### The pressure at which MgTe (wurtzite) reaches the wanted minimum direct gap

We looked for the pressure that brings the minimum direct gap of MgTe (wurtzite) to 3.515 eV, with a tolerance of 0.030 eV, using HSE06 in VASP. For the crystal structures we relied on a previous relaxation done with PBE. The runs were limited to 0, 1.5, 3 and 6 GPa, so no other settings were available to us.

The run at 0 GPa comes out at 3.132 eV.
The value from the first run, at the extreme setting, was too low. With only one direction left to go, we moved on to 3 GPa. This run gave 3.497 eV.
That lies within the tolerance of the target, so no more runs are needed.